Finding the biaxial strain in the (0001) plane at which Al5In2Sb2As5 (R3m) reaches a target in-plane stress

The question here is the biaxial strain in the (0001) plane at which the in-plane stress of Al5In2Sb2As5 (R3m) comes to 1.25 GPa, within 0.20 GPa. It is answered by calculations with PBE in VASP 6.6.1. Calculations can be done at -2, -1, +1 and +2 % and at no other setting.

Starting at +2 %, the result is 2.24 GPa. It is known that more stretching needs more tensile stress. With the current value too high, the search continues at -1 %, which yields -1.25 GPa.

A straight line through the last two runs reaches the target at about +1.1 %. The nearest setting available is +1 %, which gives 1.16 GPa. This agrees with 1.25 GPa to within the tolerance, and the search is complete.